Which pressure brings AlGa3As2N2 (P3m1) to the target lattice parameter a?

The aim is to find the pressure at which AlGa3As2N2 (P3m1) reaches a lattice parameter a of 3.55 Å, to within 0.01 Å. We use PBE calculations, run in VASP. The workflow supports runs at 0, 2.5, 5, 7.5 and 10 GPa and at no other settings.

The first run, at 2.5 GPa, gives 3.59 Å. So far the result is too high. We know that pressure usually shortens the lattice parameters, and that points the search toward 5 GPa. The run with 5 GPa gave 3.55 Å. With that, the result is within the tolerance and the search is done.